## Search for a target net spin moment per atom among sheets that contain vanadium

To find which of 8 sheets that contain vanadium reaches a net spin moment per atom of 0.75 μB to within 0.03 μB, candidates were calculated in turn using PBE as implemented in the unnamed code. The mean nearest-neighbour distance of each candidate is known from earlier calculations and is listed in the following table.

\begin{tabular}{lr}
\hline
candidate & mean nearest-neighbour distance (Å) \\
\hline
VCr3Cl4O4 & 2.100 \\
V2Br3Cl2F & 2.285 \\
V2Br3F3 & 2.202 \\
V3CrCl4O4 & 2.097 \\
HfVSiGeTe8 & 2.693 \\
TaVMo2Se8 & 2.531 \\
VCrCl2O2 & 2.104 \\
V2Br3ClF2 & 2.242 \\
\hline
\end{tabular}

Earlier results for sheets that contain vanadium show that those with a larger mean nearest-neighbour distance mostly have a smaller net spin moment per atom, and this trend guided the choice.

The first candidate is V2Br3ClF2, whose net spin moment per atom comes out as 0.50 μB. The value being too low, the search turns to V3CrCl4O4, which has a smaller mean nearest-neighbour distance (2.097 Å). Its calculated value is 0.75 μB. This crystal is therefore the one that was sought, and the search ended there.